Out of 8 crystals that contain carbon, the goal is one with a formation energy of −0.31 eV/atom, within 0.02 eV/atom. Candidates are calculated one after another with PBE in GPAW. From earlier calculations we already know the volume per atom of each candidate:

```
candidate	volume per atom (Å³)
Si2PbC3 (I-4m2)	12.84
NaLiC2 (C2)	15.74
TiRuC (P-62m)	11.11
GePb3C2 (Pm)	23.30
Si14GeC (Pm)	19.19
Si2GeSn2C3 (Cm)	16.18
Ge4Sn3C3 (Cm)	19.01
Ta4Ge3C (Pm)	16.44
```

What helps in picking candidates is that, for crystals that contain carbon, earlier results mostly pair a larger volume per atom with a higher formation energy. I started with Ge4Sn3C3, which gives 0.61 eV/atom. We are above the target, so I chose TiRuC, which has a smaller volume per atom (11.11 Å³). The calculation gives −0.30 eV/atom. So this crystal is the one, found after two runs.